Which share of Ge replaced by Al gives Ge7C (Cm) a lattice parameter b of 3.852 Å, within 0.009 Å? Each run is a PET-OMat-S calculation in UPET. Only the settings 0, 3.57, 7.14 and 14.29 % are open for runs.

Run 1 at 0 % yields 3.877 Å.
First run at an extreme setting: the value is too high. All remaining settings lie on one side of it. Next is 7.14 %, with a result of 3.799 Å.
A straight line through the last two runs reaches the target at about 2.3 %. Nearest available setting: 3.57 %, giving 3.847 Å.
That lies close enough to the target of 3.852 Å, and the search stops here after three runs.